### Adjusting pressure to reach a target density in BaO (rock salt)

Target for this search: a density of 6.436 g/cm³ for BaO (rock salt), within 0.030 g/cm³, set by choosing the pressure. The runs are done with PET-OMAD-S+D3(BJ) in UPET 0.3.1. We can run the calculations at 0, 2, 4 and 8 GPa, and at no other settings.

The search begins at 0 GPa, which gives 6.262 g/cm³. So far the result is too low. It is known that pressure raises the density. Following this, the search moves to 4 GPa and obtains 6.566 g/cm³.

From the last two runs, a straight line puts the target at about 2.3 GPa. Closest to that is 2 GPa, with a result of 6.422 g/cm³. At 2 GPa, the result of 6.422 g/cm³ lies within the tolerance, so the search ends after three runs.

The table below lists every run described above, in the order in which it was made.

```
pressure (GPa),density (g/cm³)
0,6.262
4,6.566
2,6.422
```